At which biaxial strain in the (0001) plane does the band gap of Al2O3 (R-3c) equal 5.83 eV, within 0.03 eV? PBEsol calculations in VASP 6.6.1 are used to answer this. Runs are available at -0.75, 0, +0.75 and +1.5 % and at no intermediate or further settings.

The run at 0 % is the first and gives 6.03 eV. The value is above the target, and the direction of change is not yet known, so a second run is done at +1.5 %, giving 5.58 eV.

Drawing a straight line through the last two points puts the target near +0.67 %. The run at +0.75 %, the nearest available setting, gives 5.81 eV. Since this is close enough to 5.83 eV, the search is complete.